## Which of the crystals that contain barium meets the formation energy requirement

We calculate the formation energy of 11 crystals that contain barium one by one with PBEsol in VASP 6.6.1 until one lands within 0.10 eV/atom of −2.85 eV/atom. The table below lists the volume per atom of each candidate from earlier calculations.

```
candidate,volume per atom (Å³)
Ba2PbP2 (Cmc2_1),31.242
BaZrSi2O7 (Imma),10.736
BaSrMn2O6 (P4/mmm),11.369
Ba2MgReO6 (Fm-3m),13.005
BaCd2Sb2 (Cmc2_1),30.453
Ba2SrAl3Si3H3 (R3),19.697
BaCdSO (Cmcm),21.038
BaLuIO2 (Cmcm),24.146
BaMg2 (P6_3/mmc),32.358
BaTiAl2O6 (P4/mmm),10.280
Ba2Zr3PbO9 (P4/mmm),14.553
```

Among crystals that contain barium, those with a larger volume per atom mostly have a higher formation energy, according to earlier results. We use this to choose the next candidate.

The search begins with Ba2MgReO6. Its formation energy comes out at −2.57 eV/atom.

That is too high, so the next candidate has a smaller volume per atom: BaZrSi2O7, at 10.736 Å³. It gives −2.81 eV/atom.

This crystal meets the target of −2.85 eV/atom, so the search ends after two runs.